# Which of the crystals that contain aluminium has the wanted phonon-limited hole mobility at 300 K

The task is to find a crystal with a phonon-limited hole mobility at 300 K of 413 cm²/(V s), within 10 cm²/(V s), among 12 crystals that contain aluminium. Calculations run one by one with r2SCAN in VASP. The mobility also draws on other calculations: HSE06 bands from VASP, and GGA electron–phonon couplings from Quantum ESPRESSO.

Earlier calculations give the band gap for every candidate. These values are listed here.

```json
[
  {"candidate": "Al2GaP3", "structure": "I-4m2", "band gap (eV)": 1.91},
  {"candidate": "AlP", "structure": "P4_2/mnm", "band gap (eV)": 2.16},
  {"candidate": "AlGa2InP4", "structure": "P-42m", "band gap (eV)": 1.78},
  {"candidate": "Al2BAsP2", "structure": "I-4m2", "band gap (eV)": 1.01},
  {"candidate": "Al2GaBiAs2", "structure": "I-4m2", "band gap (eV)": 0.70},
  {"candidate": "AlIn2P3", "structure": "P3m1", "band gap (eV)": 1.69},
  {"candidate": "InAlN2", "structure": "Pmc2_1", "band gap (eV)": 1.80},
  {"candidate": "AlGa2InP4", "structure": "P-4m2", "band gap (eV)": 1.74},
  {"candidate": "Al2CO", "structure": "P-4m2", "band gap (eV)": 1.40},
  {"candidate": "AlGa3P4", "structure": "P-43m", "band gap (eV)": 1.89},
  {"candidate": "AlCdAsSe", "structure": "R3m", "band gap (eV)": 1.61},
  {"candidate": "Al2CO", "structure": "I-42d", "band gap (eV)": 2.30}
]
```

Known trend for crystals that contain aluminium: as band gap rises, phonon-limited hole mobility at 300 K mostly falls. The choice of candidates follows this. Al2CO (I-42d) is calculated first. It gives 26 cm²/(V s). The result is below the target. Al2GaP3 has a smaller band gap (1.91 eV) and is tried next. It gives 139 cm²/(V s). Linear estimate: band gap about 0.96 eV. Closest left: Al2BAsP2, at 1.01 eV. Value: 416 cm²/(V s). This is the crystal that was looked for. The search ends here.